We looked for a crystal with a maximum zone-centre phonon frequency without LO shift of 489.32 cm⁻¹, give or take 6.00 cm⁻¹, among 13 crystals that contain selenium. Candidates were calculated one by one with PBEsol+D3(BJ) in SIESTA. The mean atomic mass is already known for every candidate and is listed below.

| candidate | mean atomic mass (u) |
|---|---|
| MgSe (zinc blende) | 52 |
| Al2SeS (R3m) | 41 |
| Cd2HgSeS2 (Cm) | 95 |
| PbSe (zinc blende) | 143 |
| Cs4SeS4 (P-43m) | 82 |
| CdHgSeS (P3m1) | 106 |
| GaInSe2 (R3m) | 86 |
| Zn3HgSe2S2 (Pmm2) | 77 |
| In2SeS (R3m) | 85 |
| Cd2SeS (P-6m2) | 84 |
| AlHgAsSe (R3m) | 95 |
| Ga2SeS (R3m) | 63 |
| Zn2HgTe2Se (I-4m2) | 111 |

For crystals that contain selenium, earlier results point to a rule: a higher mean atomic mass usually means a lower maximum zone-centre phonon frequency without LO shift. That guides the choice of candidates. First up is GaInSe2. Its maximum zone-centre phonon frequency without LO shift comes out at 275.54 cm⁻¹. Since that is too low, we pick Al2SeS, whose mean atomic mass is lower at 41 u. Its result is 489.24 cm⁻¹. That matches the target of 489.32 cm⁻¹, so the search ends here.